The aim is to find the biaxial strain in the (100) plane at which Zr2TiPb3O9 (Amm2) has a density of 7.853 g/cm³, to within 0.020 g/cm³. I use PBE in the unnamed code. I can run calculations only at the following settings: -4.5, -3, -1.5 and 0 %.

My first run is at -3 %. It gives 7.995 g/cm³.

So far the result is too high. Because stretching a crystal usually lowers its density, the next run used 0 %. It gives 7.707 g/cm³.

Drawing a straight line through the last two results puts the target near -1.5 %. At -1.5 %, the nearest setting, I obtain 7.848 g/cm³.

This meets the target within the tolerance, which ends the search after three runs.